**Searching films with (11-20) faces that contain phosphorus for a target ionisation energy**

The aim is to find, among 15 films with (11-20) faces that contain phosphorus, a crystal whose ionisation energy is 4.94 eV within 0.03 eV. We use PBE in Quantum ESPRESSO 7.5 and calculate one candidate at a time. The band gap of each candidate is known from previous calculations and is given in the table.

```
candidate,crystal structure,film,band gap (eV)
ZnGeAsP(11-20),R3m,8.0 Å,0.3
GaInSbP(11-20),R3m,4.3 Å,1.5
ZnSiAsP(11-20),–,"8 Å, As at the surface",0.2
AlInSbP(11-20),P3m1,8.5 Å,0.9
Al2In3As2P3(11-20),R3m,6.2 Å,0.6
AlB2P3(11-20),P3m1,8.5 Å,0.5
In5Sb2As2P(11-20),R3m,6.7 Å,0.5
Al4GaP5(11-20),R3m,3.9 Å,2.2
Cd2Si2As3P(11-20),–,"8 Å, P at the surface",0.4
GaInAsP(11-20),P3m1,4.1 Å,1.9
AlIn4As3P2(11-20),R3m,6.4 Å,0.6
GaP(11-20),R-3m,7.8 Å,1.0
CdSnSbP(11-20),R3m,8.7 Å,0.5
In3Sb2P(11-20),P3m1,9.1 Å,0.8
Al3GaSb2P2(11-20),R3m,4.2 Å,1.7
```

The choice is guided by a trend seen in earlier results for films with (11-20) faces that contain phosphorus: a larger band gap mostly means a higher ionisation energy.

First we calculate Al4GaP5(11-20) and obtain 5.95 eV. Since the value is too high, we move to ZnSiAsP(11-20), which has a smaller band gap (0.2 eV). The result is 4.95 eV. So this is the crystal that matches the target of 4.94 eV, and the search ends.